Target maximum zone-centre phonon frequency without LO shift among crystals that contain nickel

I look among 11 crystals that contain nickel for one with a maximum zone-centre phonon frequency without LO shift of 251.3 cm⁻¹ within 10.0 cm⁻¹, calculating each candidate in turn with SevenNet-0 in SevenNet.

Earlier calculations provide the mean nearest-neighbour distance for each candidate, as follows.

```
candidate	mean nearest-neighbour distance (Å)
Ni8SiGe7 (Pm)	2.361
Fe2Ni2AuPt3 (Pmm2)	2.590
Co2Ni2RuSi10 (R-3m)	2.316
La2Ga5In5Ni (I-4m2)	2.775
Ni3IrSi3Ge (Pm)	2.350
Na2AlNiF7 (Imma)	1.954
FeCoNi (Imm2)	2.481
HfNi2Sb (Heusler)	2.717
HfNiIrSi2 (I-4m2)	2.436
MgNiCu (P3m1)	2.552
Co6NiPt (P4/mmm)	2.489
```

For crystals that contain nickel, a larger mean nearest-neighbour distance has mostly gone with a lower maximum zone-centre phonon frequency without LO shift in earlier results, and this guided my choice. Co2Ni2RuSi10 comes first, and its maximum zone-centre phonon frequency without LO shift is 376.1 cm⁻¹. Too high, so next comes MgNiCu with a larger mean nearest-neighbour distance of 2.552 Å, giving 314.7 cm⁻¹. Since the value is above the target, I choose HfNi2Sb, whose mean nearest-neighbour distance is larger at 2.717 Å. Its result is 147.1 cm⁻¹. A linear estimate gives a mean nearest-neighbour distance of about 2.614 Å. The nearest remaining candidate is Fe2Ni2AuPt3 with 2.590 Å, and its result is 197.5 cm⁻¹. I am ending the search without a match. From the results so far and the rule that guided the search, the crystal I want should have a mean nearest-neighbour distance between 2.552 Å and 2.590 Å, but none of the untried candidates falls in that range. The closest result was that of Fe2Ni2AuPt3, at 197.5 cm⁻¹.